## Search for a given density among crystals of space group P-3m1 that contain sulfur

The question was which of 13 crystals of space group P-3m1 that contain sulfur had a density of 4.68 g/cm³, within 0.10 g/cm³. The density was calculated for one candidate at a time with PET-MAD-S 1.6 in UPET 0.3.1. The mean atomic mass was already known for each candidate and is listed below.

```
candidate  mean atomic mass (u)
MgPb2S3                   89.15
Pb3SeS2                  127.45
P3Se2S                    47.15
Pb3Te2S                  151.48
Sb3Se2S                   92.55
Zn3Se2S                   64.36
W2MoS9                    62.68
As3Se2S                   69.13
Sr3SeS2                   67.66
Bi3Se2S                  136.16
CaAg2S2                   63.99
Zr2P2S                    55.29
Cd2PbSe2S                103.67
```

Earlier results for crystals of space group P-3m1 that contain sulfur showed that those with a higher mean atomic mass mostly had a higher density, and this guided the choice of candidates.

1. The search began with As3Se2S, which gave 5.60 g/cm³.
2. A candidate with a lower mean atomic mass was needed because the result was too high. P3Se2S, with 47.15 u, gave 4.35 g/cm³.
3. A linear estimate from the last two results placed the target near a mean atomic mass of 52.95 u. The closest candidate left was Zr2P2S, with 55.29 u, which gave 4.66 g/cm³.

The search ended here, since this was the crystal that had been sought.